The aim is to find the strain along [100] under uniaxial stress at which FeSi2 (P4/mmm) has a density of 4.990 g/cm³ to within 0.005 g/cm³, using PET-OMat-S in UPET. Only -1.5, -0.75, 0, +0.75 and +1.5 % can be used as settings for the runs.

At -1.5 % the result is 5.003 g/cm³. So far the result is too high, and stretching a crystal usually lowers its density. That points to -0.75 %, which gives 4.979 g/cm³. The target of 4.990 g/cm³ is bracketed by -1.5 % and -0.75 %, which sit next to each other among the settings. Neither result is within the tolerance. -0.75 % is the nearer, at 4.979 g/cm³, and a straight line between the two reaches the target at about -1.09 %.